**Tuning the shortest interatomic distance of KCl (rock salt) by pressure**

Using the unnamed code with r2SCAN, I determine at which pressure the shortest interatomic distance of KCl (rock salt) is 3.081 Å, to within 0.010 Å. My calculations are restricted to the settings -2, 0, 0.3, 0.7, 1.5, 3, 5, 7.5 and 10 GPa, so I cannot evaluate any value in between.

The first run, at 3 GPa, gives 3.026 Å. So far the value is too low. It is known that pressure usually brings the atoms closer together. I therefore choose 0.3 GPa as the next setting and obtain 3.131 Å.

I estimate the target at about 1.59 GPa with a straight line through the previous two runs. Running at 1.5 GPa, the nearest setting, I obtain 3.077 Å. This is within the tolerance, so I stop here.